## Share of Te replaced by Se as a control on the longitudinal speed of sound of CdTe (zinc blende)

The aim here is to find the share of Te replaced by Se at which CdTe (zinc blende) attains a longitudinal speed of sound of 3.45 km/s, to within 0.03 km/s. The longitudinal speed of sound is computed with PET-MAD-S 1.6+D3(BJ) in UPET. Calculations are available only at the following settings: 0, 25, 50, 75 and 100 %.

At 75 %, the initial run returns 3.40 km/s. The value is too low, but with only one point the direction is unclear. A run at 50 % gives 3.29 km/s. The last step went the wrong way, so the next run is on the other side, at 100 %. It gives 3.53 km/s. No available setting meets the target of 3.45 km/s within the tolerance. The results for the neighbouring settings 75 % and 100 % bracket it, but both miss. Of the two, 75 % comes closest, giving 3.40 km/s, and linear interpolation places the target at roughly 85 %.